Target: a lattice parameter c of 14.9446 Å for TiMoN2 (R-3m), within 0.0080 Å. The setting varied is pressure, and each run uses r2SCAN in VASP. Only the following settings can be calculated: 0, 3, 6 and 12 GPa.

Starting at 0 GPa gives 15.1061 Å. 6 GPa is chosen next because the value is too high and pressure usually shortens the lattice parameters. It gives 15.0251 Å. By a linear estimate the target lies at about 12.0 GPa. The nearest setting is 12 GPa, and it returns 14.9465 Å. The result is close enough to the target, and no further runs are needed.